The work function was to come to 4.012 eV, within 0.040 eV, for one of 11 films that contain indium. The candidates were calculated singly with PBE in SIESTA. The candidates, with their mean nearest-neighbour distance from earlier calculations, were as follows.

```
candidate        crystal structure                     film  mean nearest-neighbour distance (Å)
Al4In2Ni3(001)                   –  12 Å, In at the surface                                2.604
InAuPdSn(11-20)                  –   8 Å, In at the surface                                2.769
InBP2(11-20)                  P3m1                    5.4 Å                                2.119
InAu2Ge3(311)                    –   8 Å, In at the surface                                2.663
AlInCu6(111)                     –   8 Å, In at the surface                                2.580
In2Pt(111)            antifluorite                   14.9 Å                                2.808
Y2In3Pb3(111)                    –  11 Å, Pb at the surface                                3.234
InN(001)                 rock salt                    7.0 Å                                2.342
SrMgIn(10-10)                    –   9 Å, Mg at the surface                                3.230
In2Ni3Bi2(110)                C2/m                    8.0 Å                                2.644
InTe(110)                rock salt                    6.7 Å                                3.110
```

Earlier results for films that contain indium showed that those with a larger mean nearest-neighbour distance mostly had a smaller work function. This guided the choice of candidates.

The calculation for AlInCu6(111), taken first, gave 4.206 eV. This was too high, so a crystal with a larger mean nearest-neighbour distance came next: InAuPdSn(11-20), whose mean nearest-neighbour distance was 2.769 Å. It gave 3.991 eV. The crystal sought had been found, after two runs.